Which of 12 strontium-doped crystals has a change in volume per atom of 9.241 %, to within 0.200 %? To answer this, the change in volume per atom is calculated for one candidate at a time, with PBEsol in the unnamed code. The following table shows the distance to the site's neighbours of the candidates, as found in earlier calculations.

```
candidate  crystal structure                      defect  mean distance to neighbours (Å)
CaHf2PbO6               Imm2  Sr-doped, cell of 40 atoms                           2.5364
ScCu2N2Cl              P-6m2  Sr-doped, cell of 24 atoms                           2.4371
Ba2MgAs2              Cmc2_1  Sr-doped, cell of 30 atoms                           3.2494
KNbO3                   Amm2  Sr-doped, cell of 30 atoms                           2.7755
KHg2                    Imma  Sr-doped, cell of 24 atoms                           3.7311
Y3TaO7                  Cmcm  Sr-doped, cell of 44 atoms                           2.5832
MoP                  WC type  Sr-doped, cell of 36 atoms                           2.6219
PbTiO3                  P4mm  Sr-doped, cell of 40 atoms                           2.3688
Ba7Ga4As9               Pmmn  Sr-doped, cell of 40 atoms                           3.2197
K3TaO8                 I-42m  Sr-doped, cell of 24 atoms                           2.5080
CdTe             zinc blende  Sr-doped, cell of 32 atoms                           3.1317
Y2ScGaN4                 R3m  Sr-doped, cell of 32 atoms                           2.4804
```

Earlier results for strontium-doped crystals show that those with a larger distance to the site's neighbours mostly have a smaller change in volume per atom. This guides the choice of the next candidate.

For the first candidate, Sr-doped KNbO3, the change in volume per atom comes out at -1.050 %. The result is below the target. We therefore move to a smaller distance to the site's neighbours and take Sr-doped ScCu2N2Cl (2.4371 Å), which gives 3.803 %. That is too low, so the next candidate is a crystal with a smaller distance to the site's neighbours: Sr-doped PbTiO3, whose distance to the site's neighbours is 2.3688 Å. It gives 9.177 %. Since this agrees with 9.241 %, the crystal sought has been found, after three runs.